The search looks among 11 point defects in crystals that contain phosphorus for one with a maximum gap near the Fermi level of 1.295 eV, within 0.040 eV. Candidates are calculated one by one with PBE+D3(BJ) in CP2K 2026.2. Earlier calculations give the distance to the site's neighbours for every candidate, as listed below.

| candidate | crystal structure | defect | mean distance to neighbours (Å) |
|---|---|---|---|
| Al2SbP | P-4m2 | Sn-doped, cell of 32 atoms | 2.613 |
| In4AsP3 | Amm2 | S-doped, cell of 32 atoms | 2.635 |
| GaP | zinc blende | 25% Ge | 2.421 |
| Al4AsP3 | R3m | Ge-doped, cell of 32 atoms | 2.444 |
| AlGaInP3 | P3m1 | Cd-doped, cell of 36 atoms | 2.555 |
| AlInAsP | Pmm2 | 25% S, −1.5% biaxial strain in the (001) plane | 2.536 |
| AlP | zinc blende | Si-doped, cell of 32 atoms | 2.407 |
| GaIn3AsP3 | Pmm2 | 8.33% Cd | 2.557 |
| Ga2In3As2P3 | Cm | Si-doped, cell of 30 atoms | 2.503 |
| Al3AsP2 | C222 | 12.5% Se | 2.523 |
| AlInP2 | R3m | 25% Sn | 2.618 |

Among point defects in crystals that contain phosphorus, a larger distance to the site's neighbours has mostly gone with a smaller maximum gap near the Fermi level in earlier results. The search uses this to pick the next candidate.

Sn-doped Al2SbP comes first and gives a maximum gap near the Fermi level of 0.214 eV.

Too low, so the search moves to a smaller distance to the site's neighbours. Si-doped AlP, with 2.407 Å, gives 1.317 eV.

This crystal meets the target of 1.295 eV, so the search stops here.